### SiGe (I-4m2): band gap against strain along [110] under uniaxial stress

We seek the strain along [110] under uniaxial stress at which SiGe (I-4m2) has a band gap of 0.301 eV, to within 0.009 eV. The band gap is calculated with PBEsol using GPAW. Consider only 0, +1, +2 and +3 %, since runs at any other setting are not possible here.

The first run, at 0 %, gives 0.367 eV.

The first value is too high, and it was obtained at an end of the range. Only one direction is left. Setting +1 % gives 0.306 eV.

Result: +1 %, with 0.306 eV, which is within tolerance of the target 0.301 eV.